How the share of Ge replaced by C sets the lattice parameter a of Si3Ge2 (Cm)

The aim here is to find the share of Ge replaced by C at which Si3Ge2 (Cm) has a lattice parameter a of 12.09 Å, give or take 0.07 Å, using calculations with SevenNet-0 in SevenNet 0.13.0. The calculations can only be run at a fixed set of settings, however: 0, 25, 50 and 75 %.

The opening run is made at 0 % and returns 13.05 Å. The search began at an extreme setting, and the result came out too high. That leaves settings on one side only. Trying 25 % next gives 12.55 Å.

A straight line through the last two runs reaches the target at about 48 %. The nearest available setting is 50 %, which gives 12.13 Å. Close enough to the target of 12.09 Å, that result ends the search.